Elastic constant C12 of KZnF3 (cubic perovskite) as a function of pressure

The aim was to find the pressure for which the elastic constant C12 of KZnF3 (cubic perovskite) equals 66.1 GPa within 2.0 GPa. All runs used PBEsol in VASP. Calculations are available only at the following settings: 0, 3, 6 and 12 GPa.

We began at 3 GPa, which yields 60.4 GPa.

As the result lies below the target and a single run does not indicate which way to proceed, we tried 12 GPa, which gives 85.4 GPa.

From a linear estimate based on the last two runs, the target should be reached near 5.1 GPa. The run at 6 GPa, the nearest available setting, gives 69.2 GPa.

The search ends without a setting that meets the tolerance. The target of 66.1 GPa falls between the results obtained at 3 GPa and 6 GPa, which are adjacent among the available settings. The nearest value, 69.2 GPa, belongs to 6 GPa. A straight line between the two results would reach the target at about 4.9 GPa.